This study seeks the biaxial strain in the (001) plane that brings the bulk modulus of ZnS (zinc blende) to 86.2 GPa, within 0.6 GPa, by means of PBEsol calculations with Quantum ESPRESSO. Calculations could be carried out only at -2, -1, 0, +1 and +2 %.

The first run, at +1 %, gives 77.5 GPa. Because the value is too low and one run alone does not reveal which way to proceed, a second calculation at 0 % is carried out. It returns 80.0 GPa. The straight line through the preceding two runs meets the target at roughly −2.5 %. At the nearest available setting, −2 %, the result is 86.0 GPa. The value thus meets the target of 86.2 GPa within the stated tolerance, and the search ends here after three runs.